Calculations with PBEsol in VASP determine the pressure at which the lattice parameter c of AlGaAu6F12 (R-3m) comes to 22.6990 Å, within 0.0200 Å. Runs are available only at 0, 5, 10 and 20 GPa.

The first run, at 0 GPa, gives 23.1698 Å.
It is known that pressure usually shortens the lattice parameters. The value so far being too high, 10 GPa was chosen next and gave 22.8464 Å.
Still short of the target after a step in the right direction, the search moves on to 20 GPa: 22.7065 Å.
This meets the target of 22.6990 Å within the tolerance, and the search stops after three runs.